We want to find, among 9 crystals with the fcc structure, one whose Drude plasma energy is 12.6 eV to within 0.1 eV. Each candidate is calculated in turn with LDA in Elk 10.4.9. Before these calculations, all structures were relaxed with PBEsol.

For each candidate, the Fermi velocity is known from earlier work, and the table below summarises it.

| candidate | mean Fermi velocity (×10⁵ m/s) |
|---|---|
| Al | 15.1 |
| Cu | 11.0 |
| Hf | 4.8 |
| Rh | 6.2 |
| Au | 13.3 |
| Li | 7.8 |
| Ag | 14.2 |
| Ca | 3.4 |
| Pt | 4.3 |

The choice is guided by a pattern seen in earlier results for crystals with the fcc structure: a higher Fermi velocity mostly comes with a higher Drude plasma energy.

The search begins with Pt, at 8.9 eV.

Below target. A candidate with a higher Fermi velocity is taken: Cu, Fermi velocity = 11.0 ×10⁵ m/s, giving 9.1 eV.

Because the result is too low, we choose Al next, whose Fermi velocity of 15.1 ×10⁵ m/s is higher. Its value is 12.6 eV.

With this result the search is complete, as this crystal is the one we set out to find.